### Matching a desired Debye temperature within a set of crystals of space group P1

Our question is which of 10 crystals of space group P1 has a Debye temperature equal to 657.6 K, within a tolerance of 20.0 K. We answer it by calculating one candidate at a time, with PET-MAD-S 1.6 in UPET 0.3.1. The table below gives the mean atomic mass of each candidate, which is known in advance.

| candidate | mean atomic mass (u) |
|---|---|
| ZrZnCu2Se3S | 69.1 |
| Si2Ge3SnN8 | 36.1 |
| Ga2InB3As2P4 | 46.7 |
| AlIn5SbAs3N2 | 81.3 |
| MgZn3Si4N8 | 27.8 |
| Nb2AsP | 72.9 |
| ZnAu2GeTe2Se2 | 118.1 |
| Zn2Ge2SbAsP2 | 66.8 |
| CdAg2SnSe2S2 | 83.6 |
| In4Se5S | 88.6 |

To choose among the candidates, we can draw on earlier results for crystals of space group P1. In these, crystals with a higher mean atomic mass mostly have a lower Debye temperature.

We begin with Ga2InB3As2P4. Its Debye temperature comes out as 481.4 K. Because this is too low, the next run is for MgZn3Si4N8, a crystal with a lower mean atomic mass (27.8 u). It yields 783.8 K. If we draw a straight line through the last two results, we expect the target near a mean atomic mass of 35.7 u. The closest remaining crystal is Si2Ge3SnN8 (36.1 u), which yields 659.5 K. This crystal therefore meets the target of 657.6 K, and the search is complete. It took three runs.